Which of 12 crystals that contain indium has a formation energy of -1.5962 eV/atom, within 0.0600 eV/atom? We answer this by calculating the formation energy with SevenNet-0 in SevenNet 0.13.0, one candidate after the other.

Earlier calculations have already provided the volume per atom of these candidates. They are listed here.

| candidate | structure | volume per atom (Å³) |
|---|---|---|
| In3SbO6 | R3 | 13.710 |
| GaIn2Sb3 | P3m1 | 34.378 |
| In3Sb2P | I-4m2 | 32.967 |
| In2Sn | antifluorite | 31.903 |
| ScInN2 | P-4m2 | 15.302 |
| GaInBAs3 | P3m1 | 21.790 |
| InAlN2 | Pmn2_1 | 13.114 |
| In2Ni3Bi2 | C2/m | 19.588 |
| Sc5InN6 | C2/m | 11.699 |
| YInN2 | C2/m | 13.994 |
| InAu3Bi2 | I4/mmm | 26.119 |
| In3AsPN | Imm2 | 23.538 |

For crystals that contain indium, earlier results suggest that the formation energy is mostly higher when the volume per atom is larger. The choice of candidates follows this trend.

We start with In2Sn, which gives -0.0133 eV/atom. Too high, so we choose a smaller volume per atom. The next candidate is Sc5InN6 (11.699 Å³), which gives -1.6046 eV/atom. That settles it after two runs: this crystal is the one we were looking for.